Crystals of space group R3m: matching a target volume per atom

Among 12 crystals of space group R3m, one with a volume per atom of 18.98 Å³ is sought. The tolerance is 0.50 Å³. Candidates are calculated one after the other with WC in SIESTA 5.4.2.

The mean atomic mass needs no calculation here. The known values are listed below.

| candidate | mean atomic mass (u) |
|---|---|
| GaIn3P4 | 67 |
| YInN2 | 58 |
| SiGe6Sn | 73 |
| MgSnTeSe | 87 |
| SrHfO3 | 63 |
| Al2SbAs | 63 |
| SrCaPt3O8 | 65 |
| MgAlSbTe | 75 |
| GaInAsN | 68 |
| GaIn3As4 | 89 |
| GaIn3N4 | 59 |
| NbMoCN | 54 |

Among crystals of space group R3m, a higher mean atomic mass mostly goes with a larger volume per atom. Earlier results show this. The choice of candidate follows from it.

SiGe6Sn is calculated first. Its volume per atom is 24.53 Å³. The result is too high. Next comes SrCaPt3O8, with a lower mean atomic mass of 65 u. Its value is 13.70 Å³. A linear estimate from the last two results points to a mean atomic mass near 69 u. The closest candidate left is GaInAsN, with 68 u. Its result is 19.30 Å³. This is the crystal sought. The search is complete.